The aim is to find which of 10 crystals that contain oxygen has a density of 6.70 g/cm³, to within 0.20 g/cm³. The density is calculated with PBE+D3(BJ) in the unnamed plane-wave code, one candidate at a time. The mean atomic mass of each candidate is already known and is listed below.

```
candidate   structure  mean atomic mass (u)
Nb2SeO3          P3m1                  52.1
ZrHf2SnO8       I-42m                  57.9
V2Mo2O11         R-3m                  31.3
TaNb5Se3O9       P31m                  57.0
MgO         rock salt                  20.2
AlCuO2           R-3m                  30.6
VAuO2            R-3m                  70.0
V2O5             Pmmn                  26.0
SnPbO2           P4mm                  89.5
K2SiPbO4         Pmmm                  47.2
```

Earlier results for crystals that contain oxygen show that those with a higher mean atomic mass mostly have a higher density. This trend, which holds for crystals that contain oxygen, guides the choice of candidates.

Beginning with K2SiPbO4, the result is 5.20 g/cm³.

Too low, so the search moves to a higher mean atomic mass. ZrHf2SnO8, at 57.9 u, yields 8.46 g/cm³.

Joining the last two results by a straight line gives a mean atomic mass of about 52.1 u for the target. Nb2SeO3, with 52.1 u, is the closest of those remaining and gives 6.10 g/cm³.

A linear estimate from the last two results places the target at a mean atomic mass of about 53.6 u. The nearest remaining candidate is TaNb5Se3O9, at 57.0 u, which yields 6.69 g/cm³.

The crystal sought has therefore been found, after four runs.